### Which of the films with (11-20) faces reaches the wanted surface energy?

Which of 9 films with (11-20) faces has a surface energy of 1.553 J/m², within 0.100 J/m²? We calculate the surface energy one candidate at a time with r2SCAN in the unnamed code. Earlier calculations give the mean nearest-neighbour distance for every candidate, as the following table shows.

| candidate | crystal structure | film | mean nearest-neighbour distance (Å) |
|---|---|---|---|
| Nb3VC2(11-20) | P3m1 | 7.7 Å | 2.069 |
| CsIBr2(11-20) | R-3m | 9.6 Å | 2.977 |
| MgTiO3(11-20) | R3c | 10.1 Å | 1.876 |
| SiC(11-20) | R-3m | 7.7 Å | 1.687 |
| Si3C(11-20) | R3m | 10.2 Å | 1.994 |
| Ga2AsP(11-20) | R3m | 7.8 Å | 2.358 |
| Pb5Te2Se2S(11-20) | R3m | 4.4 Å | 2.836 |
| ScTe(11-20) | NiAs type | 18.2 Å | 2.906 |
| SnPbTeS(11-20) | R3m | 11.0 Å | 2.739 |

Among films with (11-20) faces, a larger mean nearest-neighbour distance mostly goes with a lower surface energy, according to earlier results. This guides which candidate we try.

First comes Ga2AsP(11-20), with a result of 0.782 J/m². The value falls short, and Si3C(11-20) (mean nearest-neighbour distance 1.994 Å, which is smaller) comes next, giving 0.934 J/m². Since the value is too low, we try SiC(11-20), which has a smaller mean nearest-neighbour distance (1.687 Å). It gives 2.756 J/m². From the last two points, a straight line gave about 1.890 Å for the mean nearest-neighbour distance at the target. MgTiO3(11-20), with 1.876 Å, was nearest among those left and gave 1.544 J/m². This is the crystal we look for, and no further candidates are needed.